### Selecting from crystals that contain calcium by refractive index

We look for a crystal among 11 crystals that contain calcium with a refractive index of 1.880, to within 0.030. Each candidate is calculated separately, using PBE in VASP. Earlier calculations give the minimum direct gap of each candidate, listed in the table below.

| candidate | minimum direct gap (eV) |
|---|---|
| Ca2ZrTiO6 (I4/m) | 2.9 |
| CaCl2 (Pnnm) | 5.4 |
| CaTi2SnO6 (Amm2) | 1.8 |
| SrCaF4 (P4/mmm) | 6.8 |
| CaTiO3 (Amm2) | 3.0 |
| CaMgHN (I4_1md) | 1.7 |
| CaHfO3 (cubic perovskite) | 4.0 |
| CaTi2PbO6 (I4mm) | 2.3 |
| BaCaSO (R3m) | 2.6 |
| CaNbAsO6 (P312) | 2.5 |
| CaTi2PbO6 (Pmm2) | 2.9 |

To choose the next candidate, the workflow relies on earlier results for crystals that contain calcium: in these, a larger minimum direct gap mostly comes with a lower refractive index.

1. We start with CaTi2PbO6 (I4mm), which gives 2.354.
2. Since the value is too high, we pick CaHfO3, whose minimum direct gap is larger at 4.0 eV. The calculation gives 2.102.
3. A straight line through the last two results puts the target at a minimum direct gap of about 5.5 eV. Of the candidates left, CaCl2 comes nearest (5.4 eV), and it gives 1.656.

For a target of 1.880, the results so far and the search rule place the required minimum direct gap between 4.0 eV and 5.4 eV. None of the candidates not yet tried has a minimum direct gap in that window, so the search ends without a match after three runs. The best result was 2.102, found for CaHfO3.